**Search among crystals that contain niobium for a target density**

Sought is the crystal among 9 crystals that contain niobium with a density of 13.677 g/cm³, within 0.300 g/cm³. The density is calculated one candidate at a time with LDA in VASP.

Each candidate is listed below together with its known mean atomic mass.

```json
[
  {"candidate": "Ta5Nb", "structure": "Pmmm", "mean atomic mass (u)": 166.3},
  {"candidate": "HfNbV2N4", "structure": "P3m1", "mean atomic mass (u)": 53.7},
  {"candidate": "MgNbPt2", "structure": "P4/mmm", "mean atomic mass (u)": 126.8},
  {"candidate": "TaNbAsP", "structure": "Imm2", "mean atomic mass (u)": 94.9},
  {"candidate": "NbSi7C8", "structure": "P3m1", "mean atomic mass (u)": 24.1},
  {"candidate": "Nb2SnC", "structure": "P6_3/mmc", "mean atomic mass (u)": 79.1},
  {"candidate": "NbVO4", "structure": "Pmn2_1", "mean atomic mass (u)": 34.6},
  {"candidate": "Na2TaNbO6", "structure": "R-3", "mean atomic mass (u)": 41.6},
  {"candidate": "NbAlPtRu", "structure": "P4mm", "mean atomic mass (u)": 104.0}
]
```

Among crystals that contain niobium, a higher mean atomic mass has mostly been found together with a higher density in earlier calculations, and the search is guided accordingly.

A density of 15.696 g/cm³ is obtained for Ta5Nb, the first candidate.

The result is too high. MgNbPt2, whose mean atomic mass is lower at 126.8 u, follows and gives 13.749 g/cm³.

With two runs made in total, this crystal is identified as the one sought.